In this example we had 10 crystals that contain lutetium and wanted to find one with an elastic constant C11 of 113.2 GPa, within 7.0 GPa. We calculated the elastic constant C11 with PBE in the unnamed plane-wave code, one candidate at a time. For each candidate, the mean nearest-neighbour distance was available from earlier calculations, and we gathered these values into the table below.

<table>
<tr><th>candidate</th><th>structure</th><th>mean nearest-neighbour distance (Å)</th></tr>
<tr><td>LuIn3</td><td>Cu3Au type</td><td>3.2603</td></tr>
<tr><td>LuGa3</td><td>Cu3Au type</td><td>2.9801</td></tr>
<tr><td>LuScAlBiO6</td><td>R3</td><td>2.0432</td></tr>
<tr><td>KLuS2</td><td>R-3m</td><td>2.8366</td></tr>
<tr><td>LuS</td><td>rock salt</td><td>2.6919</td></tr>
<tr><td>LuYAl2O6</td><td>P-3m1</td><td>1.9442</td></tr>
<tr><td>LuAl3</td><td>Cu3Au type</td><td>2.9622</td></tr>
<tr><td>LuAuSn</td><td>half-Heusler</td><td>2.8837</td></tr>
<tr><td>LuSc3Al2Ga2O12</td><td>R3</td><td>1.9598</td></tr>
<tr><td>Lu2O3</td><td>R-3</td><td>2.1925</td></tr>
</table>

We used a trend seen in earlier results for crystals that contain lutetium: those with a larger mean nearest-neighbour distance mostly had a lower elastic constant C11. This guided which candidate we picked. We started with LuAuSn. Its elastic constant C11 was 128.4 GPa. Since the value was too high, the next candidate needed a larger mean nearest-neighbour distance. We took LuAl3 (2.9622 Å), which gave 161.4 GPa. With LuAl3 the value went the wrong way, even though the rule of thumb said otherwise. The mean nearest-neighbour distance was clearly not the only factor. We kept searching. Since the value was too high, the next candidate needed a larger mean nearest-neighbour distance. We took LuIn3 (3.2603 Å), which gave 82.6 GPa. We were below the target. Following the rule of thumb, we tried LuGa3, whose mean nearest-neighbour distance of 2.9801 Å is smaller. The result was 117.2 GPa. Since this matched the target of 113.2 GPa closely enough, we had found the crystal we wanted.